# Locating a wanted band gap among crystals of space group Pmmn

For 8 crystals of space group Pmmn I look for a band gap of 4.1 eV, allowing 0.1 eV. The band gap is calculated in VASP with HSE06, one candidate after another. Before these calculations I relaxed the crystal structures with a different method, PBEsol. The mean atomic mass of each candidate is already known and is listed below.

| candidate | mean atomic mass (u) |
|---|---|
| HgTe4S | 123.84 |
| Nb2O5 | 37.97 |
| Ca2Mg2OF6 | 23.52 |
| Nb2S5 | 49.44 |
| ScAlN2 | 24.99 |
| ScInN2 | 46.95 |
| MgZnO2 | 30.42 |
| Mg2SeS | 39.91 |

In earlier results for crystals of space group Pmmn, crystals with a higher mean atomic mass mostly had a smaller band gap. I rely on this when picking the next candidate.

ScInN2 comes first and gives 3.0 eV. Too low. I therefore pick MgZnO2, whose mean atomic mass is lower at 30.42 u, and obtain 4.2 eV. This crystal meets the target of 4.1 eV, so the search ends here.